## Search among crystals that contain oxygen for a specified minimum direct gap

The question is which of 11 crystals that contain oxygen has a minimum direct gap of 3.227 eV, within 0.300 eV. Candidates were calculated one after another with QSGW using VASP 6.6.1. Relaxation of the crystal structures had been carried out with HSE06 before these calculations. Each candidate's mean atomic mass, known beforehand, is shown below.

```
candidate          structure  mean atomic mass (u)
BaTiAl2O6                R32                  33.5
SnSiO4                 F-43m                  35.1
Al2O3                   R-3c                  20.4
BaSrScBiO6                R3                  57.5
InAgO2                  R-3m                  63.7
SiGeO4                   I-4                  27.5
TiO2                    Pnma                  26.6
TiGeO3      cubic perovskite                  33.7
SnO2                    Pa-3                  50.2
Ba2TiSnO6              Fm-3m                  53.7
PbTiO3                  P4mm                  60.6
```

For crystals that contain oxygen, earlier results indicate that the minimum direct gap is mostly smaller where the mean atomic mass is higher. This was taken into account when the candidates were chosen. First, Ba2TiSnO6 was calculated, yielding a minimum direct gap of 5.849 eV. Too high a result led to the choice of a crystal with a higher mean atomic mass, namely InAgO2 (63.7 u), which yielded 3.415 eV. The search was accordingly concluded, this crystal being the one that was looked for.